### Which of the crystals that contain zirconium reaches the target elastic constant C33

We ask which of 13 crystals that contain zirconium has an elastic constant C33 of 512 GPa, within 10 GPa, and calculate the elastic constant C33 one candidate at a time with PET-OMat-S in UPET.

Previous calculations supply the formation energy for each candidate, listed here.

| candidate | structure | formation energy (eV/atom) |
|---|---|---|
| ZrWSi2 | P-6m2 | -0.2079 |
| ZrNb3Mo2C3 | P3m1 | -0.3958 |
| ZrFe2Sn2 | I4/mmm | 0.0704 |
| ZrInCoAu | P4mm | -0.2701 |
| Zr2InTe3 | P-3m1 | -0.6079 |
| ZrHfRuN3 | P3m1 | -1.0974 |
| Zr2CrCN2 | P-3m1 | -1.0512 |
| Zr4HfC2N3 | R-3m | -1.5056 |
| ZrHfNbN3 | I4mm | -1.5487 |
| ZrHfNi2Sn2 | R3m | -0.6586 |
| Zr2NbC | P6_3/mmc | -0.3510 |
| ZrTa2Nb2N5 | R3m | -1.0961 |
| SrZrPI | R3m | -1.0718 |

Among crystals that contain zirconium, a higher formation energy mostly goes with a lower elastic constant C33, according to earlier results. The search uses this to pick the next candidate. The first candidate is Zr2NbC, and its elastic constant C33 comes out as 228 GPa. The value falls short, so we move to Zr4HfC2N3, with a lower formation energy of -1.5056 eV/atom. It returns 399 GPa. The result falls short of the target. We therefore pick ZrHfNbN3, whose formation energy is lower at -1.5487 eV/atom, and obtain 514 GPa. This crystal meets 512 GPa, and the search concludes.